Selection from crystals of three elements for a given mean nearest-neighbour distance

12 crystals of three elements are candidates. Target mean nearest-neighbour distance: 2.28 Å, within 0.03 Å. Each is calculated in turn with MS2 in VASP 6.6.1.

Each candidate with its known mean atomic mass:

```
candidate	mean atomic mass (u)
HfGeO4 (I4_1/amd)	52.5
Y3GaO (Pm-3m)	70.5
BaTiO3 (Amm2)	46.6
Ta3NbC4 (Cmmm)	85.5
GaAgO2 (R-3m)	52.4
CuAu5Sn6 (P-3m1)	146.7
YGaN2 (R3m)	46.7
Pt2SiGe (P4mm)	122.7
Hf2TaC3 (P-3m1)	95.7
Zr2CN (R-3m)	52.1
TaNbW2 (P4/mmm)	160.4
Zr2CN (P4/mmm)	52.1
```

For crystals of three elements, earlier results link a higher mean atomic mass mostly to a larger mean nearest-neighbour distance, which guides the next choice.

Beginning with Ta3NbC4, the result is 2.22 Å. The result is too low, so Hf2TaC3 follows, its mean atomic mass higher at 95.7 u. Result 2.26 Å. This crystal meets the target of 2.28 Å within tolerance. Search ends.